Problem: which of 11 crystals that contain magnesium has a minimum direct gap of 2.445 eV, within 0.100 eV? The minimum direct gap is calculated with PBEsol in CP2K 2026.2, one candidate at a time.

Known formation energies of the candidates, from earlier calculations, are listed below.

| candidate | structure | formation energy (eV/atom) |
|---|---|---|
| Mg2SiO4 | I-42d | −2.75 |
| RbMgHBr2 | Pmmm | −1.23 |
| MgO | R-3m | −2.69 |
| MgAl4HgO8 | F-43m | −2.57 |
| Sr2MgSO6 | Fm-3m | −2.23 |
| MgPbTeSe | R3m | −0.68 |
| Mg2HfTiO6 | R3 | −3.15 |
| SrMg2O3 | Immm | −2.71 |
| CsMgF3 | cubic perovskite | −3.16 |
| Mg2TiSiO6 | R3 | −2.88 |
| La2MgHfO6 | R3 | −3.38 |

Since earlier results for crystals that contain magnesium mostly pair a higher formation energy with a smaller minimum direct gap, this trend directs the search. The first candidate is La2MgHfO6, with a minimum direct gap of 4.869 eV. The result lies above the target, so MgAl4HgO8, whose formation energy is higher at −2.57 eV/atom, is tried. It gives 2.388 eV. The calculation for MgAl4HgO8 gives 2.388 eV, which meets the target. In total, two runs were made.